We ask at which thickness of a film with (100) faces the mean nearest-neighbour distance of Ti2N (rutile) reaches 2.0444 Å, within 0.0020 Å. r2SCAN calculations in the unnamed plane-wave code answer this. Calculations are available only at 5, 9.9, 14.9 and 19.8 Å.

At 5 Å, the result is 2.0137 Å. The search began at an end of the available settings. That result falls short of the target. The next candidate is 9.9 Å, on the only side left. It yields 2.0455 Å. The target is reached within the tolerance. In total, two runs were made.